**Searching crystals of space group R3m for a target minimum optical phonon frequency**

The question here is which of 11 crystals of space group R3m has a minimum optical phonon frequency of 181.97 cm⁻¹, to within 7.00 cm⁻¹. We calculate the minimum optical phonon frequency for one candidate at a time with PET-OMAD-S in UPET 0.3.1.

The following table lists the candidates together with their mean atomic mass, known beforehand.

```
candidate	mean atomic mass (u)
Si2Ge2Sn	64.03
Li3Zr2Ir3B	87.86
Mg2BeCd2Te5	92.04
MgSiN2	20.10
VWPC	69.44
CuGePS	49.80
In3Au2Sn	142.85
MgZnO2	30.42
TiRuCN	43.74
CdSnAsN	80.01
Zn3Pt3Sn2	127.35
```

In earlier work on crystals of space group R3m, the minimum optical phonon frequency has generally been lower where the mean atomic mass is higher, so we pick candidates with that in mind. A first calculation, for CdSnAsN, yields a minimum optical phonon frequency of 41.58 cm⁻¹. Since the value is too low, a crystal with a lower mean atomic mass comes next. That is MgSiN2, at 20.10 u, and it yields 186.09 cm⁻¹. This is the crystal we were looking for, so the search ends here.